Which of 14 crystals that contain aluminium has a band gap of 0.9 eV, within 0.1 eV? The band gap is calculated for one candidate at a time, with PBE+D3(BJ) in GPAW 26.7.0. Each crystal structure was first relaxed with PBEsol, then used in these calculations. Each candidate comes with a known mean atomic mass:

| candidate | mean atomic mass (u) |
|---|---|
| Al8SbAs6P (Pmm2) | 51 |
| MgAlGa3CdO8 (R3m) | 36 |
| MgZnAl3GaO8 (R3m) | 26 |
| InAlN2 (P-6m2) | 42 |
| Al5Sb2As3 (Cm) | 60 |
| Al2In5N7 (C2) | 52 |
| AlB2Sb3 (I-4m2) | 69 |
| AlGaInP3 (P3m1) | 51 |
| AlCuO2 (P6_3/mmc) | 31 |
| Sr6AlInN6 (P-6) | 54 |
| Al8AsP7 (Cm) | 32 |
| AlGaAg2Se2S2 (C2) | 67 |
| AlGa2Bi3 (P-3m1) | 132 |
| Al2SbAs (Pmn2_1) | 63 |

Among crystals that contain aluminium, a higher mean atomic mass mostly goes with a smaller band gap. Earlier results show this. We use it to pick the next candidate.

We start with AlGaInP3. The result is 1.2 eV.

That is too high. So a crystal with a higher mean atomic mass comes next: Al5Sb2As3, whose mean atomic mass is 60 u. It gives 1.1 eV.

By a straight line through the last two points, the target needs a mean atomic mass near 78 u. AlB2Sb3 is closest, at 69 u, and gives 0.2 eV.

Linear estimate: mean atomic mass near 62 u. Of the remaining crystals, Al2SbAs is closest (63 u). The calculation gives 0.9 eV.

Close enough. This is the crystal with a result near 0.9 eV, and no more candidates are needed.